**Finding the biaxial strain in the (0001) plane at which Zr2InC (P6_3/mmc) reaches a target density**

For Zr2InC (P6_3/mmc), the biaxial strain in the (0001) plane is varied until the density comes to 7.12 g/cm³, within 0.02 g/cm³. The calculations use r2SCAN in GPAW 26.7.0. The available settings are -1, 0, +1 and +2 %, and runs at any other setting are not possible.

The search begins at 0 %, which gives 7.01 g/cm³.
The current value is too low. Since stretching a crystal usually lowers its density, the next run uses −1 %, which gives 7.11 g/cm³.
This is within the tolerance, and the search ends after two runs.